## Screening crystals that contain silicon by mean nearest-neighbour distance

Among 11 crystals that contain silicon, we look for one whose mean nearest-neighbour distance is 2.32 Å, to within 0.04 Å. Each candidate is calculated in turn with PET-MAD-S 1.6, using UPET 0.3.1.

The following table lists the known mean atomic mass of every candidate.

| candidate | structure | mean atomic mass (u) |
|---|---|---|
| Zr2Si | P-62m | 70.18 |
| K3AuSi4 | Pmmn | 53.33 |
| Si3Ge5 | Cm | 55.93 |
| Co3Si | P6_3/mmc | 51.22 |
| SiGeO4 | P2_1/c | 27.45 |
| NiPtSi2 | Pmn2_1 | 77.49 |
| Ta3Si2Ge4 | C222 | 98.84 |
| TiSiGe | P2/c | 49.53 |
| Si5PbN8 | Pm | 32.83 |
| Y3SiF5 | P-62m | 43.31 |
| Cs2SiSe4 | C2/m | 87.11 |

In earlier results for crystals that contain silicon, the crystals whose mean atomic mass is higher mostly have a mean nearest-neighbour distance that is larger. This trend guides the choice.

Starting with Co3Si, we find a mean nearest-neighbour distance of 2.41 Å. The result lies above the target. We therefore turn to a crystal with a lower mean atomic mass, namely Y3SiF5 (43.31 u), and obtain 2.31 Å. With this, the crystal that matches the target of 2.32 Å has been found.